## Search among crystals of the Cu3Au type for a given transverse speed of sound

The search is for a crystal among 15 crystals of the Cu3Au type whose transverse speed of sound is 2.886 km/s within 0.050 km/s. Calculations with PBEsol in SIESTA 5.4.2 are done for one candidate at a time.

The following table lists the previously calculated mean nearest-neighbour distance of each candidate.

| candidate | mean nearest-neighbour distance (Å) |
|---|---|
| ScIn3 | 3.15 |
| YIn3 | 3.23 |
| YNi3 | 2.68 |
| Cd3Pd | 2.95 |
| La3Sn | 3.52 |
| Pt3Pb | 2.88 |
| LaIn3 | 3.33 |
| Ni3Pt | 2.55 |
| CdPt3 | 2.82 |
| YGa3 | 2.99 |
| Au3Pd | 2.86 |
| InPt3 | 2.83 |
| GaRu3 | 2.68 |
| Pd3Pt | 2.74 |
| TiNi3 | 2.51 |

Among crystals of the Cu3Au type, transverse speed of sound mostly falls as mean nearest-neighbour distance rises according to earlier results. This trend was used to pick the next candidate.

The search begins with GaRu3. Its transverse speed of sound comes out as 2.235 km/s.

Too low a value is obtained, so the search moves to a smaller mean nearest-neighbour distance. TiNi3, at 2.51 Å, gives 3.627 km/s.

Taking the last two results as a straight line, the target corresponds to a mean nearest-neighbour distance of roughly 2.60 Å. Ni3Pt (2.55 Å) is the nearest remaining candidate, and 2.883 km/s is obtained for it.

This is therefore the crystal that was being looked for, with the target of 2.886 km/s met within tolerance.